### Tuning the minimum direct gap of Si5Ge (Pmma) through the strain along [010] under uniaxial stress

This search looks for the strain along [010] under uniaxial stress at which the minimum direct gap of Si5Ge (Pmma) equals 1.015 eV, with a tolerance of 0.020 eV. The calculations are done with GLLB-SC in GPAW 26.7.0. Relaxation of the structures was done separately, with r2SCAN, before the present calculations. The accessible settings are limited to -2.4, -1.6, -0.8 and 0 %.

Starting at 0 %, the calculation returns 1.115 eV. A value too high at the extreme setting leaves settings on one side only. Of these, -0.8 % comes next. Its result is 1.013 eV. This meets the tolerance. The search is complete. An interpolation between the runs places the exact value of 1.015 eV near -0.784 %.